**The formation energy of Ga4GeSb2Te (I-42m) as a function of share of Ga replaced by Al**

At which share of Ga replaced by Al does the formation energy of Ga4GeSb2Te (I-42m) come to -0.231 eV/atom, within 0.001 eV/atom? We answer this with r2SCAN+D3(BJ) calculations in the unnamed plane-wave code. Runs are available at 0, 25, 50, 75 and 100 % and at no other setting.

The search begins at 25 %, which gives -0.217 eV/atom. The result is too high. One point does not fix the direction, so we test 0 %, which yields -0.215 eV/atom. The value moves away from the target, so the next run lies on the other side, at 75 %, and yields -0.225 eV/atom. Since the last step goes the right way but stops short, we move on to 100 % and get -0.231 eV/atom. That meets the target of -0.231 eV/atom within the tolerance, and the search stops after four runs.